The target is a formation energy of -0.28 eV/atom, with a tolerance of 0.04 eV/atom, among 13 crystals of space group Pmm2 that contain sulfur. Each candidate is calculated separately with SevenNet-l3i5 in SevenNet. The table lists the mean nearest-neighbour distance for each candidate, as obtained in earlier calculations.

```
candidate     mean nearest-neighbour distance (Å)
Zn3HgTe3S                                    2.56
BePbSeS                                      2.37
Ge4Te2SeS                                    2.68
Cd4Te3S                                      2.73
BeCdSeS                                      2.31
ZrHf3S8                                      2.56
Ba2ZrTiS6                                    2.62
Pb8Te3Se3S2                                  2.99
GePb3Te2SeS                                  2.96
Ge2Pb2Te2SeS                                 2.84
Zn4Te3S                                      2.53
Pb4Te2SeS                                    3.09
MnBeSeS                                      2.27
```

Earlier results for crystals of space group Pmm2 that contain sulfur show that those with a larger mean nearest-neighbour distance mostly have a higher formation energy. That guides the choice of the next candidate.

I started with Cd4Te3S and got a formation energy of -0.50 eV/atom.

That is too low, so the next pick has a larger mean nearest-neighbour distance: Ge2Pb2Te2SeS, with 2.84 Å. It gives -0.27 eV/atom.

This is close enough to -0.28 eV/atom, and the search ends here after two runs.